Among 15 point defects in crystals that contain lithium, we seek one whose substitution energy is 3.6 eV, to within 0.3 eV. Runs in Quantum ESPRESSO 7.5 with PBEsol give the substitution energy candidate by candidate.

The change in volume per atom of each candidate is known from earlier calculations and appears below.

```
candidate  crystal structure                      defect  change in volume (%)
Li5GaTeN2             P4/mmm  Cl-doped, cell of 36 atoms                  -1.4
Li2AlGaO4               C2/m  Si-doped, cell of 32 atoms                   1.0
LiFeP                 P4/nmm  As-doped, cell of 24 atoms                   1.1
LiCd5O3F5                R3m  Ga-doped, cell of 28 atoms                  -3.6
NaLiTa2O6                 R3   W-doped, cell of 40 atoms                   0.0
Li4RhH4                 I4/m   O-doped, cell of 36 atoms                   0.3
LiZn3SbO6               R-3c  Cd-doped, cell of 44 atoms                   3.3
LiCl               rock salt  Pb-doped, cell of 32 atoms                   8.8
LiNbS3                   R-3  Zn-doped, cell of 30 atoms                  -1.6
LiPd2Ge              Heusler  Au-doped, cell of 32 atoms                   1.0
LiBr               rock salt  Te-doped, cell of 32 atoms                   1.9
Li2HfMoO6                 R3   W-doped, cell of 40 atoms                   0.1
LiVO2                 P4/mmm  Mg-doped, cell of 32 atoms                   2.3
LiAlO2              P4_12_12  Zn-doped, cell of 32 atoms                   2.9
Li3ClO                 Pm-3m   N-doped, cell of 40 atoms                   1.4
```

For point defects in crystals that contain lithium, earlier results link a larger change in volume per atom to a higher substitution energy in most cases. The search uses this to pick candidates.

For W-doped NaLiTa2O6, the first candidate, the calculation gives 3.2 eV. Since the value is too low, we choose O-doped Li4RhH4, whose change in volume per atom is larger at 0.3 %. Its result is -3.5 eV. Against the rule of thumb, O-doped Li4RhH4 lands further from the target. The change in volume per atom is clearly not the only factor. Since the value is too low, we choose Pb-doped LiCl, whose change in volume per atom is larger at 8.8 %. Its result is 5.3 eV. That is too high, so the next candidate has a smaller change in volume per atom: Cd-doped LiZn3SbO6, at 3.3 %. It gives 3.6 eV. That is within the tolerance, so this crystal is the one sought. The search stops here.